Setting the minimum direct gap of GaIn3Se3S (single layer) by biaxial strain in its plane

At what biaxial strain in its plane does the minimum direct gap of GaIn3Se3S (single layer) reach 1.708 eV, within 0.010 eV? We answer this with PBE calculations in VASP. Relaxation of the structures had been done with PBEsol ahead of these runs. We can carry out calculations at -1.5, -0.75, 0, +0.75 and +1.5 %, and at no other settings.

At 0 % the result is 1.840 eV.

The value lies above the target, so a second point at -0.75 % was calculated to fix the direction. It gives 1.851 eV.

That step went the wrong way, so we tried +0.75 %, on the other side, which gives 1.715 eV.

Close enough to 1.708 eV, so the search is complete.